This search looks for the pressure at which the mean nearest-neighbour distance of NbCrSiC (R3m) comes to 2.1485 Å, within 0.0007 Å, using PBEsol in VASP 6.6.1. For this question, the workflow performs runs at 0, 1.5, 3 and 4.5 GPa and at no intermediate setting.

A first run at 0 GPa returns 2.1634 Å. The value so far is too high. Since pressure usually brings the atoms closer together, the search moves to 1.5 GPa, which gives 2.1583 Å. A straight line through the two latest results meets the target near 4.4 GPa, so the next run uses 4.5 GPa and returns 2.1487 Å. With the result inside the tolerance around the target of 2.1485 Å, the search finishes after three runs.